## Locating a required maximum zone-centre phonon frequency without LO shift among crystals that contain potassium

Among 13 crystals that contain potassium, we seek a maximum zone-centre phonon frequency without LO shift of 736.38 cm⁻¹, within 30.00 cm⁻¹. Each trial is one r2SCAN calculation in VASP.

Below, mean nearest-neighbour distance for each candidate, taken from earlier calculations.

| candidate | mean nearest-neighbour distance (Å) |
|---|---|
| KMgSb (P4/nmm) | 3.157 |
| KAs4BrO6 (P6/mmm) | 2.065 |
| KIrS2 (P-3m1) | 2.600 |
| KHgSb (P6_3mc) | 3.048 |
| KTlCl2 (P-3m1) | 3.163 |
| K2Sn2O3 (R-3m) | 2.310 |
| K2PtI3Br (Amm2) | 2.807 |
| K3Sb (Fm-3m) | 3.663 |
| KF (rock salt) | 2.658 |
| KNO2 (Imm2) | 1.641 |
| KAg2Sb (Heusler) | 3.131 |
| KHfTiBiO6 (F-43m) | 2.132 |
| KGdO2 (R-3m) | 2.460 |

Earlier results for crystals that contain potassium show that a larger mean nearest-neighbour distance mostly goes with a lower maximum zone-centre phonon frequency without LO shift. This guides the choice.

We start with KIrS2: 347.22 cm⁻¹. The result is below the target, so we move to a smaller mean nearest-neighbour distance and take KAs4BrO6, at 2.065 Å. Result: 813.07 cm⁻¹. By a straight line through the last two points, the target needs a mean nearest-neighbour distance near 2.153 Å. KHfTiBiO6, with 2.132 Å, is closest among the rest and yields 873.64 cm⁻¹. The value for KHfTiBiO6 is further off than before, against the rule of thumb. Mean nearest-neighbour distance is not all that matters, and the search continues. To bring the value down, we choose a larger mean nearest-neighbour distance. K2Sn2O3 has 2.310 Å and gives 720.01 cm⁻¹. The search ends here: this crystal is the one sought, after four runs.